At which pressure does the volume per atom of Ge4Se3S (Pm) reach 22.79 Å³, within 0.10 Å³? This is determined by calculations with rev-vdW-DF2 in VASP 6.6.1. Calculations can be carried out at 0, 1, 2, 3 and 4 GPa and at no other settings.

A first run at 4 GPa gives 20.68 Å³. Result so far: too low. It is known that pressure lowers the volume per atom. Accordingly, 2 GPa was run next and gave 21.56 Å³.

The linear estimate is about -0.8 GPa. Nearest setting: 0 GPa. Result: 22.83 Å³. This is within the tolerance, and the search ends.